We search 9 crystals that contain calcium for one with a mean nearest-neighbour distance of 2.67 Å, within 0.02 Å. One candidate at a time is calculated with MACE-MPA-0 in MACE.

We already know the mean atomic mass of each candidate. These values are listed here.

```
candidate    structure  mean atomic mass (u)
CaZnRh4O8        F-43m                 46.08
CaNiAuP2         I-4m2                 71.54
CaInAgSe3           Cm                 83.28
BaCaZr2O6         Pmm2                 45.59
Ba4CaSn5O15     P4/mmm                 56.92
CaRu2Ge2        I4/mmm                 77.50
CaCu2O4         I4_1/a                 33.02
CaMgO2            Pmmn                 24.10
CaGa3Si           I4mm                 55.47
```

Earlier results for crystals that contain calcium show that those with a higher mean atomic mass mostly have a larger mean nearest-neighbour distance. This rule guides the choice of the next candidate.

First, Ba4CaSn5O15 is calculated. The result is a mean nearest-neighbour distance of 2.24 Å. Too low. Following the rule of thumb, we pick CaInAgSe3, with a higher mean atomic mass of 83.28 u. The result is 2.67 Å. This matches the target of 2.67 Å within the tolerance, so this crystal is the one we are looking for.